The question is at which pressure the volume per atom of KLiH2S2 (P-4m2) reaches 14.530 Å³, within 0.300 Å³. I answered it with PBEsol calculations in VASP. The only settings I can do runs at are 0, 4, 8, 12 and 16 GPa.

First I tried 0 GPa. That gives 19.393 Å³. The result so far is too high, and pressure lowers the volume per atom. That points to 4 GPa, and the run there gave 15.876 Å³.

The last step helped but wasn't enough, so I went further to 8 GPa, which comes out at 14.359 Å³. That is within the tolerance, so I stopped there.